This search looked for a crystal among 9 crystals of space group P6_3/mmc whose lattice thermal conductivity at 300 K was 1596.07 W/(m K) to within 3.00 W/(m K). Each candidate was calculated separately with PET-OMAD-S in UPET.

Each candidate is listed below with its mean atomic mass, which was known before the search.

```
candidate  mean atomic mass (u)
AlCuO2                    30.63
YAgO2                     57.19
Ga2O3                     37.49
Si                        28.09
AlAgO2                    41.71
GaAgO2                    52.40
Sn                       118.71
C                         12.01
YCuO2                     46.11
```

Among crystals of space group P6_3/mmc, a higher mean atomic mass had mostly gone with a lower lattice thermal conductivity at 300 K in earlier results, and the choice was guided by this. Sn was calculated first and gave 7.43 W/(m K). The value was too low. The search moved to a lower mean atomic mass with Si (28.09 u), which gave 92.81 W/(m K). The result was below the target, so the next candidate had a lower mean atomic mass. This was C (12.01 u), which gave 1597.29 W/(m K). The search ended with C, which gave 1597.29 W/(m K) and met the target of 1596.07 W/(m K).